Using rev-vdW-DF2 in VASP 6.6.1, we look for the biaxial strain in the (0001) plane that brings the volume per atom of V2PtSnSe8 (P3m1) to 21.68 Å³, within 0.04 Å³. Keep in mind, though, that runs are possible at -2, -1, 0, +1 and +2 % and nowhere in between.

Our opening run at 0 % yields 22.08 Å³. What we have so far is too high. Physics helps here: stretching a crystal usually gives it more volume. Following that, the next setting is -1 %, and it gives 21.88 Å³. Following a straight line through the last two results lands us near -2.0 %. Running at the closest setting, -2 %, we get 21.67 Å³. This lands close enough to 21.68 Å³, so we are done after three runs.